**Finding a crystal with a given maximum gap near the Fermi level among sulfur-doped crystals that contain oxygen**

This search looks through 12 sulfur-doped crystals that contain oxygen for a maximum gap near the Fermi level of 1.497 eV, within 0.100 eV. I ran r2SCAN calculations in VASP 6.6.1 for one candidate after another. I start from the change in volume per atom of the candidates, which earlier calculations have already determined. The values are listed below.

```
candidate,crystal structure,defect,change in volume (%)
Zr3GeO8,I-42m,"S-doped, cell of 24 atoms",6.8
AlAgO2,P6_3/mmc,"S-doped, cell of 32 atoms",4.2
Rb2MoO4,C2/m,"S-doped, cell of 28 atoms",4.9
Sr2NbAlO6,Fm-3m,"S-doped, cell of 40 atoms",3.8
CdHClO,P6_3mc,"S-doped, cell of 32 atoms",0.3
GaCuO2,Pna2_1,"S-doped, cell of 32 atoms",3.5
MgZn5O6,C222,"S-doped, cell of 24 atoms",4.4
CsO,Immm,"S-doped, cell of 32 atoms",3.8
MnH4Cl2O2,C2/m,"S-doped, cell of 36 atoms",-1.7
Na5H7Se4O18,P-1,"S-doped, cell of 34 atoms",6.2
Sr2In2O5,Ima2,"S-doped, cell of 36 atoms",2.5
Sr3SiO,Pnma,"S-doped, cell of 40 atoms",4.1
```

Earlier results for sulfur-doped crystals that contain oxygen link the two properties: a larger change in volume per atom mostly means a larger maximum gap near the Fermi level. I pick the candidate accordingly.

1. My first calculation was for S-doped CdHClO. It gave 1.975 eV.
2. The result is above the target. Next came S-doped MnH4Cl2O2, with a smaller change in volume per atom of -1.7 %, which gave 1.443 eV.

With this result inside the tolerance, I have found the crystal, after two runs.